# Sr2TiNbO6 (P4/mmm): finding the biaxial strain in the (001) plane that gives the wanted density

To find the biaxial strain in the (001) plane at which the density of Sr2TiNbO6 (P4/mmm) comes to 5.449 g/cm³, give or take 0.010 g/cm³, I did a series of RPBE runs in SIESTA 5.4.2. The only settings available for runs are -3, -2, -1 and 0 %.

I began with -1 % and got 5.294 g/cm³. The result so far is too low. Since stretching a crystal usually lowers its density, I moved to -3 %, which gives 5.445 g/cm³. This lies within the tolerance, which ends the search after two runs.